In this exercise I search 10 crystals that contain antimony for an estimated Vickers hardness of 4.9 GPa, within 0.1 GPa, calculating one candidate at a time with PBE+D3(BJ) in CP2K 2026.2.

Before starting, I list the mean nearest-neighbour distance of the candidates, which earlier calculations have already provided.

| candidate | structure | mean nearest-neighbour distance (Å) |
|---|---|---|
| Al4Sb3As | P-43m | 2.5644 |
| AlGaSbAs | Pm | 2.5334 |
| In4SbP3 | P-43m | 2.6097 |
| AlGaIn2Sb4 | I-42m | 2.7227 |
| InAlSb2 | I-42d | 2.7115 |
| InAlSb2 | P-4m2 | 2.7231 |
| AlGaSbAs | R3m | 2.5220 |
| AlInSbAs | Pmm2 | 2.5893 |
| GaInSbAs | R3m | 2.6223 |
| InBSbAs | R3m | 2.2818 |

Earlier results for crystals that contain antimony show that those with a larger mean nearest-neighbour distance mostly have a lower estimated Vickers hardness. I use this to choose the next candidate.

1. My first calculation is for InBSbAs, which gives 6.1 GPa.
2. This is too high, so I take a crystal with a larger mean nearest-neighbour distance next: AlGaSbAs (R3m), whose mean nearest-neighbour distance is 2.5220 Å. It gives 5.0 GPa.

This is the crystal I was looking for, so the search ends after two runs.